# Finding a chosen density among crystals that contain aluminium

This entry searches 15 crystals that contain aluminium for one with a density of 3.6 g/cm³, within 0.2 g/cm³. Each candidate is calculated in turn with PET-OMAD-S in UPET.

For every candidate, the mean atomic mass is known in advance. Here it is:

| candidate | mean atomic mass (u) |
|---|---|
| Al2CuIr (Cmme) | 77.4 |
| Al3Ga2Sb4As (Imm2) | 78.2 |
| Al4Ga2P5N (P3m1) | 34.7 |
| Nb6AlSb (Pm-3) | 88.3 |
| Al2Si (I4/mmm) | 27.3 |
| Al8Sb3AsP4 (R3m) | 48.7 |
| Zr3Al (Pm-3n) | 75.2 |
| Zr4AlGe (P-6m2) | 77.4 |
| Al2Ni (Cmcm) | 37.6 |
| AlGa2AsP4 (P-4m2) | 45.7 |
| YScAl2Ga4N8 (I-4m2) | 36.2 |
| Al7InN8 (P3m1) | 26.0 |
| AlInB4Sb6 (Cm) | 76.3 |
| AlIn2P3 (P3m1) | 58.3 |
| AlGa3Te2S4 (Cm) | 62.0 |

The choice here is guided by earlier results for crystals that contain aluminium, where a higher mean atomic mass has mostly come with a higher density.

Starting with Zr3Al, the calculation gives 6.1 g/cm³. Too high. Moving to a lower mean atomic mass, the next choice is Al8Sb3AsP4 (48.7 u), which yields 3.4 g/cm³. This crystal is within the tolerance, and the search is complete.